The question here is which share of Na replaced by Li brings the volume per atom of NaRhO2 (R-3m) to 9.3 Å³ within 0.1 Å³, and we address it with PBEsol in the unnamed plane-wave code. Runs were possible at 0, 33.3, 66.7 and 100 % and at no other settings, which limits the question to these points.

Starting at 0 %, the calculation returns 10.7 Å³. With the first run at a limit of the range and its value too high, the search could move in one direction only. It turned next to 66.7 %, and the result was 9.8 Å³.

Continuing in the same direction, a run at 100 % gives 9.3 Å³, since the last step had not gone far enough. The value is therefore acceptable, and the search concludes after three runs in total.